# Thickness of a film with (110) faces required for a given electron affinity of Li3ICl2 (I4/mmm)

The aim is to find the thickness of a film with (110) faces at which the electron affinity of Li3ICl2 (I4/mmm) reaches 1.058 eV, within 0.006 eV. This is determined by calculations with PBE0@PBE in GPAW 26.7.0. These calculations start from structures relaxed with a different method, r2SCAN. No settings other than 5.5, 8.2, 11 and 13.7 Å are accessible in the calculations.

Starting at 8.2 Å gave 1.006 eV. Being below the target, this value calls for a second run to show which way to go. At 5.5 Å, 1.058 eV was obtained. The target of 1.058 eV is thereby met within the tolerance, and the search was stopped.